The question addressed was which of 12 crystals of two elements attains a minimum direct gap of 1.45 eV, within 0.30 eV. The minimum direct gap was calculated successively for single candidates, using rSCAN with Quantum ESPRESSO 7.5. The geometries used were obtained from a preceding relaxation with PBE. For all candidates, the mean atomic mass was known beforehand. The values are given below.

| candidate | structure | mean atomic mass (u) |
|---|---|---|
| CuI | wurtzite | 95.2 |
| ZnO | rock salt | 40.7 |
| SiO2 | P3_121 | 20.0 |
| TiC | zinc blende | 29.9 |
| RuSi | P2_13 | 64.6 |
| ZrO2 | P4_2/nmc | 41.1 |
| SiO2 | P3_221 | 20.0 |
| SiO2 | rutile | 20.0 |
| HfO2 | P4_2/nmc | 70.2 |
| CaF2 | fluorite | 26.0 |
| CO2 | Pna2_1 | 14.7 |
| SiO2 | fluorite | 20.0 |

Since, for crystals of two elements, a higher mean atomic mass has mostly been accompanied by a smaller minimum direct gap in earlier results, candidates are chosen with this in view.

1. For CO2, calculated first, the result was 8.59 eV.
2. The value exceeds the target. Accordingly, HfO2, whose mean atomic mass is higher at 70.2 u, was calculated next and yielded 4.85 eV.
3. A result above the target was obtained, so CuI was selected, having a higher mean atomic mass of 95.2 u. The calculation gave 1.64 eV.

This crystal meets the tolerance and is recorded as the result of the search, which required three runs.